Searching crystals of three elements for a target effective electron mass

Which of 11 crystals of three elements reaches an effective electron mass of 0.38 mₑ, to within 0.02 mₑ? Candidates are calculated in turn with mBJ in VASP. Geometries come from a separate, earlier relaxation with PBE. Earlier calculations provide the minimum direct gap of all candidates, as summarized below.

| candidate | structure | minimum direct gap (eV) |
|---|---|---|
| Mg2Zn3O5 | R3m | 3.10 |
| In3As2P | I-4m2 | 0.65 |
| YGa2N3 | Immm | 1.97 |
| Mg4Zn3O7 | R3m | 4.01 |
| In6P5N | C222 | 0.81 |
| SiCO4 | F-43m | 7.64 |
| Zn5Te3Se2 | I-4m2 | 2.17 |
| Cd5Te3Se2 | I-4m2 | 1.56 |
| LuGa3O6 | Cm | 4.50 |
| Tl6TeO6 | R-3 | 2.30 |
| Be4CdSe5 | I-4m2 | 3.22 |

Earlier results for crystals of three elements show that those with a larger minimum direct gap mostly have a larger effective electron mass, and this guides the choice of candidates.

Calculation starts with SiCO4, whose effective electron mass comes out at 0.64 mₑ. With the result above the target, the search moves to a smaller minimum direct gap and takes LuGa3O6 (4.50 eV), which gives 0.42 mₑ. A straight line through the last two results puts the target at a minimum direct gap of about 3.93 eV. Of the remaining candidates, Mg4Zn3O7 comes nearest with 4.01 eV and gives 0.46 mₑ. Against the rule of thumb, the value for Mg4Zn3O7 is further from the target than before. The minimum direct gap is therefore not all that counts, and further candidates follow. A value that is too high calls for a smaller minimum direct gap, so Be4CdSe5, whose minimum direct gap is 3.22 eV, is calculated next, giving 0.37 mₑ. This is the crystal sought, and the search ends.